Searching among crystals that contain lutetium for a prescribed formation energy

Among 12 crystals that contain lutetium, we look for one whose formation energy comes to -2.53 eV/atom within 0.10 eV/atom, calculating the formation energy with PBEsol in SIESTA for one candidate after another. The table below gives the volume per atom of every candidate, taken from earlier calculations.

```
candidate  structure  volume per atom (Å³)
Lu2MgIn      Heusler                  23.9
RbLuTe2         R-3m                  34.9
Lu2Pd2Si      P4/mbm                  18.9
LiLuO2      I4_1/amd                  11.7
LuMgNO        P4/mmm                  11.8
LuGaO3          Imm2                  11.2
LuScPCl          R3m                  19.7
LuCu4Pt        F-43m                  13.7
LuMgAlO4        I4mm                  10.8
LuYTl6        P4/mmm                  25.5
LuAl2GaO6         R3                  10.0
Lu2MgGa      Heusler                  21.8
```

In earlier results for crystals that contain lutetium, the volume per atom and the formation energy have mostly risen together, so that a larger volume per atom points to a higher formation energy. This serves as a guide for the search.

The search starts with LuScPCl, and the result is -1.58 eV/atom.

Being too high, this points towards a smaller volume per atom. The candidate LuCu4Pt, with a volume per atom of 13.7 Å³, gives -0.43 eV/atom.

The result for LuCu4Pt has moved away from the target, against the rule of thumb, so the volume per atom cannot be all that counts. The search nevertheless goes on. As the last result is too high, we move to LuAl2GaO6, whose volume per atom is smaller at 10.0 Å³, and obtain -2.90 eV/atom.

A linear estimate through the last two points gives a volume per atom of about 10.6 Å³ for the target. The remaining candidate closest to this is LuMgAlO4, with 10.8 Å³, and the calculation gives -2.51 eV/atom.

With this value inside the tolerance, the crystal in question has been found.